The question is at which pressure the density of Al3Ni2Cu3 (P4mm) comes to 6.837 g/cm³ to within 0.030 g/cm³. It is answered by calculations with PBEsol in the unnamed code. Calculations can be carried out at the following settings only: 0, 5, 10 and 15 GPa.

First setting: 0 GPa. Result: 6.607 g/cm³.

At this stage the result is too low, and pressure raises the density. Setting 10 GPa is therefore run next. It gives 7.009 g/cm³.

The last two runs, joined by a straight line, place the target at about 5.7 GPa. At 5 GPa, the nearest setting available, the result is 6.818 g/cm³.

This meets the target of 6.837 g/cm³ within the tolerance, and the search stops here.